Using the unnamed code with PBEsol, we screen 12 crystals that contain hafnium one by one for a mean nearest-neighbour distance of 2.077 Å within 0.040 Å. Known values of mean atomic mass for all candidates are given below.

| candidate | structure | mean atomic mass (u) |
|---|---|---|
| HfSnO4 | Pmn2_1 | 60 |
| Zr3Hf | Cu3Au type | 113 |
| HfRhP | half-Heusler | 104 |
| HfWN | P3m1 | 125 |
| Hf8Cr | I4/mmm | 164 |
| HfCoPt6 | P4/mmm | 176 |
| HfVS4 | P2_1/c | 60 |
| MgHfTiO5 | Amm2 | 41 |
| HfPbBi2O6 | Pmm2 | 90 |
| HfGe2N4 | I-42d | 54 |
| HfSe4C | C2/m | 84 |
| HfSi3O8 | P3m1 | 33 |

Earlier results for crystals that contain hafnium show that a higher mean atomic mass mostly goes with a larger mean nearest-neighbour distance, which guides the choice.

The calculation begins with HfGe2N4 and yields 1.886 Å. To raise the result, the next candidate has a higher mean atomic mass: HfSe4C at 84 u, yielding 2.077 Å. This crystal fulfils the requirement, and the search is complete after two runs.